For LiIr3 (Imm2), we seek the thickness of a film with (100) faces giving a density of states near the Fermi level of 0.97 states/eV per atom, with a tolerance of 0.02 states/eV per atom, from PBEsol calculations carried out in GPAW. Calculations are available only at 4, 5.3, 6.7 and 8 Å.

At 4 Å, the first calculation yields 1.29 states/eV per atom.
The first run sat at the edge of the available settings and exceeded the target. The search therefore moved inward to 5.3 Å, where the result was 0.98 states/eV per atom.
The target of 0.97 states/eV per atom is thus met within the tolerance, and the search stops here.